To find the biaxial strain in the (001) plane at which Pt3W (I4/mmm) has a density of 20.131 g/cm³, within 0.005 g/cm³, a series of EAM calculations was run in LAMMPS. Only the settings -2.25, -1.5, -0.75 and 0 % were available for the runs.

At 0 %, the first calculation gives a value of 20.091 g/cm³. At this point the result is too low. It is known that stretching a crystal usually lowers its density. This points the search toward −0.75 %, where the value is 20.132 g/cm³. Since this falls within the tolerance, the search is finished. Interpolation between the calculated runs gives about −0.732 % as the setting for exactly 20.131 g/cm³.